## Picking a crystal by its ionisation energy: a look at films with (100) faces that contain oxygen

The search is for one of 14 films with (100) faces that contain oxygen with an ionisation energy of 5.7 eV, give or take 0.1 eV. Each candidate is calculated in turn with PBE in Quantum ESPRESSO. The atomic positions and cell shapes come from an earlier relaxation with PBEsol.

We can start from earlier results, which give the following values of band gap for the candidates.

```
candidate          crystal structure                     film  band gap (eV)
Si2Ge2SbN3O2(100)                  –  10 Å, Sb at the surface            1.1
SrZrO3(100)                     Pnma                   11.6 Å            3.7
Bi2SO2(100)                   I4/mmm                    3.8 Å            1.7
Si2Ge2AsN3O2(100)                  –  10 Å, As at the surface            1.5
HfSiO4(100)                   P4/nbm                   10.1 Å            4.1
HfWO4(100)                      P2_1                    9.8 Å            0.4
TaAlO4(100)                     C2/m                   11.6 Å            4.0
Zr2SO3(100)                        –   10 Å, S at the surface            1.4
Hf2SeO3(100)                       –  10 Å, Se at the surface            0.9
HfGeO4(100)                     Cmmm                   13.1 Å            1.3
NbGaO4(100)                    I-4m2                    7.6 Å            3.0
Si2Ge2PN3O2(100)                   –   10 Å, P at the surface            2.0
Ga3InO6(100)                       –  12 Å, In at the surface            2.2
K2HgO2(100)                   I4/mmm                    7.8 Å            1.3
```

The choice is guided by a pattern seen earlier in films with (100) faces that contain oxygen. Those whose band gap is larger mostly have a higher ionisation energy. We start with SrZrO3(100), which comes out at 5.9 eV. That is too high, so the next pick has a smaller band gap: NbGaO4(100), at 3.0 eV. It gives 7.2 eV. The result for NbGaO4(100) moved away from the target, against the rule of thumb, so the band gap is not all that counts. The search goes on. Since the result is too high, we choose a crystal with a smaller band gap. This is Bi2SO2(100), at 1.7 eV. Its result is 5.0 eV. The result is below the target, so we turn to a crystal with a larger band gap, namely Ga3InO6(100) (2.2 eV), which gives 6.7 eV. A linear estimate from the last two results points to a band gap near 1.9 eV. Of those still untested, Si2Ge2PN3O2(100) is closest at 2.0 eV, and it comes out at 5.7 eV. With this result, the search is over: this is the crystal we wanted, found after five runs.